Setting the pressure of WSi2 (I4/mmm) by isotropic strain

Target: a pressure of 26 GPa for WSi2 (I4/mmm), tolerance 2 GPa. Variable: isotropic strain. Calculations: LDA in the unnamed code. Calculations can be carried out for -3, -2.5, -2, -1.5, -1, -0.5, +0.5, +1, +1.5, +2, +2.5 and +3 % only, and at no other setting.

A first calculation at +2.5 % returns −15 GPa. The current value is too low. Since compressing the lattice raises the pressure, the next run uses +1 %. It gives −7 GPa. The last step went in the right direction but not far enough. The next run is at +0.5 %, further on. It gives −4 GPa. Drawing a straight line through the last two points puts the target near −4.50 %. The run at −3 %, the closest available setting, gives 27 GPa. The result meets the target of 26 GPa within tolerance. The search ends after four runs.

The following table records each run described above, in the order performed.

```
strain (%),pressure (GPa)
2.5,-15
1,-7
0.5,-4
-3,27
```